The aim is to find the biaxial strain in the (10-10) plane that gives GaPd3BiS2 (R-3m) a density of 8.02 g/cm³, within 0.02 g/cm³. This is worked out with a series of calculations using PBE in GPAW 26.7.0. The choice is limited to the settings that can actually be calculated, namely -3, -1.5, 0, +1.5 and +3 %.

To begin with, a run at 0 % gives 8.09 g/cm³. With the current value too high, we can use a simple physical fact. Stretching a crystal usually lowers its density. Following this, the search moves to +3 % and obtains 7.86 g/cm³. On a straight line through the last two points, the target sits at about +0.9 %. The closest setting available is +1.5 %, with a result of 7.98 g/cm³. Neither 0 % nor +1.5 % works. These neighbouring settings give results on either side of the target of 8.02 g/cm³, but both fall outside the tolerance. The best we can do is +1.5 %, which gives 7.98 g/cm³, while a straight line between the two results crosses the target at about +1.0 %.